The task is to find the strain along [100] under uniaxial stress that brings the volume per atom of MnAlGe (P4/nmm) to 14.88 Å³, within 0.01 Å³, with PET-OMat-S calculations in UPET. Calculations are available only at -1, -0.5, 0, +0.5 and +1 %.

A first calculation at 0 % gives 14.86 Å³.

It is known that stretching a crystal usually gives it more volume. As the current value is too low, the next run uses +0.5 % and gives 14.88 Å³.

This falls within the tolerance, which concludes the search.